We looked for the pressure that brings the lattice parameter a of ScAlN2 (R3m) to 3.13 Å, with a tolerance of 0.01 Å, using LDA in Quantum ESPRESSO. Only the settings 0, 4, 8 and 16 GPa were possible for the runs.

At 0 GPa, the result is 3.22 Å.

So far the value is too high. We know that pressure usually shortens the lattice parameters, so the next step was 4 GPa, which gave 3.20 Å.

From a straight line through the last two runs we expect the target at about 18.0 GPa. The nearest setting is 16 GPa, giving 3.13 Å.

This meets the target of 3.13 Å within the tolerance, which ends the search.